This section looks for the pressure that gives NaScO2 (I4_1/amd) a lattice parameter c of 9.129 Å, allowing a tolerance of 0.010 Å. The calculations were carried out with PBEsol in Quantum ESPRESSO. In practice, runs were possible at the following settings and no others: 0, 1.5, 3, 4.5 and 6 GPa.

A first run was made at 0 GPa, and the result is 9.335 Å. It is known that pressure usually shortens the lattice parameters. As the result up to this point was too high, this pointed towards 1.5 GPa, which gave 9.280 Å. A linear estimate from the last two runs puts the target at roughly 5.6 GPa, so the next run was at 6 GPa, the closest setting available. It gives 9.133 Å. Since this is within the tolerance, the search stopped at this point, having taken three runs.